**A screen of crystals that contain zinc by longitudinal speed of sound**

This page records a search among 15 crystals that contain zinc for a longitudinal speed of sound of 3.97 km/s (tolerance 0.10 km/s). Each candidate was calculated individually with PET-MAD-S 1.6 as implemented in UPET.

The table below lists the mean atomic mass of each candidate, which is already known.

```
candidate                  mean atomic mass (u)
Zn4TeSe2S (P3m1)                           72.4
ZnAg3 (Imm2)                               97.2
LiZn5 (P-62m)                              55.6
RbK3ZnP2 (R3m)                             47.2
ZnSiN2 (R-3m)                              30.4
CsZnF3 (cubic perovskite)                  51.1
Zn2Hg2SeS3 (Pmm2)                          88.4
MgZn3HgTe5 (R3m)                          105.9
Zn2Cd2Te3Se (R3m)                         102.2
Zn8TeSe2S5 (Pm)                            60.6
Zn3Hg2SeS4 (R3m)                           80.5
Zn3Cd2SeS4 (R3m)                           62.8
ZnGeAsP (I2_12_12_1)                       61.0
ZrZnN2 (P3m1)                              46.2
MgZn2Cd3S6 (P3m1)                          57.1
```

Within crystals that contain zinc, the mean atomic mass and the longitudinal speed of sound have mostly moved in opposite directions in earlier results, those with a higher mean atomic mass having a lower longitudinal speed of sound. The next candidate is chosen accordingly.

For ZnSiN2, the first candidate, the calculated longitudinal speed of sound is 8.25 km/s.

As the result exceeds the target, the search moves to a higher mean atomic mass. The next candidate, Zn2Cd2Te3Se (102.2 u), yields 3.48 km/s.

Linear estimate from the last two points: target at a mean atomic mass of about 94.8 u. Closest remaining candidate: ZnAg3, at 97.2 u. Result: 3.64 km/s.

Linear estimate from the last two results: a mean atomic mass of about 86.9 u. The closest remaining candidate is Zn2Hg2SeS3, at 88.4 u. It gives 3.78 km/s.

The last two results define a straight line. It reaches the target at a mean atomic mass of about 76.5 u. Among those left, Zn3Hg2SeS4 is closest, at 80.5 u, and gives 3.96 km/s.

The result falls within the tolerance, so this crystal is the one that was looked for, and the search ends after five runs.